Using VASP 6.6.1 with PBE, we search for the biaxial strain in the (0001) plane at which the volume per atom of Mg5In (P-62m) comes to 23.17 Å³ within 0.03 Å³. The calculations are limited to a fixed set of settings, namely 0, +0.8, +1.6 and +2.4 %.

We start at 0 %, which gives 22.96 Å³. So far the value is too low. Since stretching a crystal usually gives it more volume, the next run moves to the side that this points to, with +1.6 %, and gives 23.39 Å³. A linear estimate through the two most recent results points to about +0.78 %. At +0.8 %, the nearest setting available, we get 23.16 Å³. With the result inside the tolerance around the target of 23.17 Å³, the search is complete.

Here are all of the runs from this part, in the order in which they were made.

```
strain (%),volume per atom (Å³)
0,22.96
1.6,23.39
0.8,23.16
```